# Locating a crystal with a chosen bulk modulus among crystals that contain hafnium

Using PET-OMat-S in UPET 0.3.1, we went through 11 crystals that contain hafnium one candidate at a time, looking for one with a bulk modulus of 201 GPa, within 5 GPa.

The following table collects the mean nearest-neighbour distance for each candidate, as obtained in earlier calculations.

| candidate | mean nearest-neighbour distance (Å) |
|---|---|
| Hf2CoRu3Si4 (C222) | 2.45 |
| Hf2Ti3C2N3 (R3m) | 2.19 |
| HfCoPdSi2 (Cmme) | 2.41 |
| HfZn (CsCl type) | 2.86 |
| HfTi2NbO8 (Cmm2) | 2.00 |
| Hf8AlGe3 (P422) | 2.77 |
| HfTi2N3 (P-3m1) | 2.17 |
| Hf3RuN2 (Cc) | 2.17 |
| HfTaSi (Pnma) | 2.65 |
| Zr2Hf3CN4 (R3m) | 2.28 |
| CaHfPN (R3m) | 2.45 |

Earlier results for crystals that contain hafnium show that those with a larger mean nearest-neighbour distance mostly have a lower bulk modulus, and we use this to guide the choice among them. Calculating Hf3RuN2 first, we find a bulk modulus of 189 GPa. To bring the result up, we pick a crystal with a smaller mean nearest-neighbour distance, namely HfTi2NbO8 (2.00 Å), and obtain 203 GPa. This meets the target of 201 GPa within the tolerance, so the search ends with this crystal.